Candidates: 13 crystals that contain hafnium. Wanted: a density of states near the Fermi level of 0.443 states/eV per atom, tolerance 0.020 states/eV per atom. The density of states near the Fermi level is computed candidate by candidate with r2SCAN in VASP.

Candidates and their known mean atomic mass:

| candidate | structure | mean atomic mass (u) |
|---|---|---|
| HfW | CsCl type | 181.17 |
| Hf3Pt4 | I4/mmm | 187.97 |
| HfWSi | P3m1 | 130.14 |
| CsHfF3 | cubic perovskite | 73.68 |
| HfNbAlC | P-3m1 | 77.60 |
| HfGaNi | P-62m | 102.30 |
| HfTiN2 | R-3m | 63.59 |
| HfWB | P3m1 | 124.38 |
| Zr4HfN5 | I4/m | 61.34 |
| Zr2Hf2O | P4/mmm | 111.09 |
| Hf5NbC3 | P31m | 113.49 |
| HfGeN2 | C2/m | 69.78 |
| HfTiTa2Si4 | Pmm2 | 87.57 |

Earlier results for crystals that contain hafnium show a trend. Those with a higher mean atomic mass mostly have a higher density of states near the Fermi level. This guides the choice of the next candidate.

1. Candidate 1 is HfNbAlC. The calculated density of states near the Fermi level is 0.322 states/eV per atom.
2. The result is below the target. HfTiTa2Si4 has a higher mean atomic mass (87.57 u) and is tried next. It gives 0.441 states/eV per atom.

This crystal fits. The search is complete after two runs.